The question here is at which biaxial strain in the (001) plane the in-plane stress of FeCo (CsCl type) reaches -2.98 GPa, to within 0.50 GPa. We answer it with PBE calculations in VASP 6.6.1. The set of possible runs is fixed: -2, -1, +1 and +2 %.

The first run, at +2 %, gives 5.35 GPa. So far the result is too high, and we know that more stretching needs more tensile stress. That points to +1 % as the next setting. It gives 2.75 GPa.

A straight line through the last two runs reaches the target at about -1.2 %. The nearest available setting is -1 %, which gives -2.66 GPa. This meets the target of -2.98 GPa within the tolerance, so no further runs are needed.